Finding the strain along [0001] under uniaxial stress that gives CaZn2P2 (P-3m1) the wanted band gap

My target is a band gap of 0.64 eV for CaZn2P2 (P-3m1), with a tolerance of 0.01 eV. I vary the strain along [0001] under uniaxial stress and calculate each setting with PBEsol+D3(BJ) in GPAW with local orbitals. All structures were relaxed beforehand with PBEsol, and I kept them fixed for the calculations reported here. For this question I am limited to the settings -3, -2, -1 and 0 %, and I cannot place runs between them.

My first calculation was at 0 %. The result is 0.76 eV. Since the first value, taken at one end of the available settings, was too high, the remaining candidates all lie on a single side. Next comes -2 %, and it gives 0.64 eV. This result lies within the tolerance, and I ended the search at this point.